At which strain along [010] under uniaxial stress does TaAlO4 (C2/m) attain a minimum direct gap of 4.35 eV, within 0.01 eV? PBE calculations in CP2K address this. Runs are available at 0, +1.5, +3 and +4.5 % and at no intermediate values.

A first calculation at 0 % returns 4.47 eV. Starting from the outermost setting produced a result that was too high. This leaves one side of the range, and +1.5 % is tried next, giving 4.41 eV. Next comes +3 %, the setting closest to the linear estimate of about +3.0 %. It gives 4.35 eV. The result agrees with the target of 4.35 eV within the tolerance, and the search is complete.